Choice of a crystal with a prescribed shear modulus from crystals of four elements

To find which of 9 crystals of four elements has a shear modulus of 44.5 GPa within 1.0 GPa, I calculated the candidates one by one using UPET 0.3.1 at the PET-MAD-S 1.6+D3(BJ) level. Earlier calculations give the mean nearest-neighbour distance for every candidate, as shown below.

```
candidate           mean nearest-neighbour distance (Å)
AlB2PN2 (Cm)                                     1.5802
Al4Te2SeS (P3)                                   2.4983
ZrSnSe3S (Cm)                                    2.6462
V2AlBiO8 (P-1)                                   1.7936
CsLaNF (R3m)                                     2.6447
WMoTe2S2 (Cm)                                    2.5113
Rb2MgZnF6 (P4/mmm)                               2.1917
InBAsN (P-6m2)                                   1.9982
ZrHfTiS6 (R3)                                    2.4659
```

The choice was guided by earlier results for crystals of four elements, in which a larger mean nearest-neighbour distance mostly came with a lower shear modulus.

I began with CsLaNF, which gave 25.8 GPa. This is too low, so I turned to a crystal with a smaller mean nearest-neighbour distance: InBAsN, whose mean nearest-neighbour distance is 1.9982 Å. It gave 33.8 GPa. With the result too low, a smaller mean nearest-neighbour distance was called for, and AlB2PN2 (1.5802 Å) came next, giving 46.4 GPa. This is too high, so I turned to a crystal with a larger mean nearest-neighbour distance: V2AlBiO8, whose mean nearest-neighbour distance is 1.7936 Å. It gave 45.1 GPa. With this result inside the tolerance, this crystal is the one sought, found after four runs.